# Determination of the pressure at which LiSiBO4 (I-4) attains a target mean nearest-neighbour distance

The aim was to find the pressure for which the mean nearest-neighbour distance of LiSiBO4 (I-4) equals 1.556 Å to within 0.002 Å. To this end, PET-OMat-S calculations were run with UPET. For this search, computations are limited to the settings 0, 5, 10 and 15 GPa.

At 0 GPa, a value of 1.585 Å was obtained in the first run.

So far the result is too high. It is known that pressure usually brings the atoms closer together. Accordingly, 10 GPa is chosen as the next setting, and 1.557 Å is obtained. This lies within the tolerance, and the search is ended.